At which biaxial strain in the (010) plane does the volume per atom of Ti3WO8 (C2/m) reach 11.30 Å³, within 0.02 Å³? We answer this with PBE calculations in VASP 6.6.1. Keep in mind that runs are possible only at 0, +0.75, +1.5 and +2.25 %.

We begin with +0.75 %, which gives 11.07 Å³.

So far the result is too low. We know that stretching a crystal usually gives it more volume, and this tells us which side to move to. The next setting is +1.5 %, and it gives 11.18 Å³.

Drawing a straight line through the last two points, we expect the target at about +2.32 %. At +2.25 %, the nearest setting we can use, the result is 11.30 Å³.

This is close enough to 11.30 Å³, so the search is complete after three runs.